The maximum atomic spin moment of Fe5Ni2 (C2/m) depends on the biaxial strain in the (001) plane. We look for the biaxial strain in the (001) plane that gives 2.691 μB, within 0.004 μB. For this we run PBE calculations in VASP. The calculations can be done only at -2.4, -1.2, 0, +1.2 and +2.4 %.

A first run at 0 % gives 2.663 μB.

The value falls short of the target. A second run is needed to see the trend. At +2.4 % we get 2.691 μB. This value is close enough to the target. No further runs are needed.